For FeS2 (Pnnm), the biaxial strain in the plane normal to [001] yielding a pressure of 5.9 GPa to within 0.4 GPa is sought. PBEsol calculations with the unnamed plane-wave code are used for this purpose. Runs could be performed at -2.67, -2.06, -1.75 and +4.24 % only.

An initial run at +4.24 % yields -8.8 GPa. -1.75 % was tried next, because the value so far was too low and stretching a crystal lowers the pressure in it. It gave 4.8 GPa. A straight line through the last two runs reaches the target at about -2.23 %. The nearest available setting, -2.06 %, gives 5.8 GPa. The tolerance is therefore satisfied, and the search was completed after three runs.